### Density of Ag2PbO2 (C2/c) as a function of biaxial strain in the (001) plane

The aim is to find the biaxial strain in the (001) plane at which Ag2PbO2 (C2/c) has a density of 8.790 g/cm³, within 0.020 g/cm³. Method: r2SCAN in VASP. Calculations can be done at -4.5, -3, -1.5 and 0 % and at no other setting.

First run: 0 %, result 8.546 g/cm³.
−3 % comes next, because stretching a crystal usually lowers its density and the value so far is too low. It gives 8.796 g/cm³.
The result lies within the tolerance, so no further run is needed.